**Finding a crystal with a set formation energy among crystals that contain calcium**

Which of 9 crystals that contain calcium has a formation energy of −1.6351 eV/atom, within 0.0700 eV/atom? Candidates are calculated one at a time, using PBE in Quantum ESPRESSO.

Earlier calculations give the mean nearest-neighbour distance of each candidate:

| candidate | mean nearest-neighbour distance (Å) |
|---|---|
| CaSi (rock salt) | 3.02 |
| RbKCa2F6 (Fm-3m) | 2.43 |
| Ba7CaPb8O24 (Pm-3m) | 2.34 |
| Ca3PI3 (Pm-3m) | 3.10 |
| Ca2TiGeO6 (R3) | 1.98 |
| CaCuSO (Cmcm) | 2.19 |
| CsRbCa2Y2Te6 (C2/m) | 3.14 |
| BaCaYBiO6 (F-43m) | 2.30 |
| SrCaZrTiO6 (F-43m) | 2.14 |

Earlier results for crystals that contain calcium show a trend. Those with a larger mean nearest-neighbour distance mostly have a higher formation energy. This guides the choice.

The search starts with CsRbCa2Y2Te6. The result is −1.3346 eV/atom. The value lies above the target. A candidate with a smaller mean nearest-neighbour distance is needed. CaSi, at 3.02 Å, gives 0.2114 eV/atom. The result for CaSi moved away from the target. This goes against the rule of thumb. The mean nearest-neighbour distance alone does not decide the outcome. A smaller mean nearest-neighbour distance should lower the result, so we calculate Ba7CaPb8O24, with 2.34 Å, and find −1.6272 eV/atom. The result matches −1.6351 eV/atom. This crystal is the answer.